To see where the change in volume per atom of TaNbCo6 (P4/mmm) comes to -5.608 % within 0.200 %, I varied the pressure and calculated each case with PET-OMAD-S in UPET. Any run I do has to be at one of 4, 8, 12 and 16 GPa, as no other settings are possible.

I began with 12 GPa, which gave -4.478 %. Since the value was too high and one run says nothing about the direction, I checked 8 GPa too and found -3.307 %. A linear estimate from the two latest runs gives about 15.9 GPa. The nearest available setting is 16 GPa, and there the result was -5.526 %. This meets the target of -5.608 % within the tolerance, and I ended the search after three runs.

Below are all the runs I just described, in the order I made them.

```
pressure (GPa)  change in volume (%)
12                            -4.478
8                             -3.307
16                            -5.526
```